Search over strain along [010] under uniaxial stress for a target minimum direct gap in AlInO3 (Cc)

At which strain along [010] under uniaxial stress does the minimum direct gap of AlInO3 (Cc) come to 2.24 eV, within 0.01 eV? Calculations with PBE+D3 in CP2K give the answer. Before these calculations, all structures had been relaxed with PBE. Results can be looked up for the settings -1.5, 0, +1.5 and +3 %, but not for any intermediate setting.

We start at 0 %, which gives 2.22 eV. That is too low, and one run alone does not show which way to go, so a second run is made at +1.5 %. It gives 2.19 eV. A straight line through the last two runs reaches the target at about −1.0 %. The nearest setting available is −1.5 %, which gives 2.24 eV. This meets the target within the tolerance. In total the search took three runs.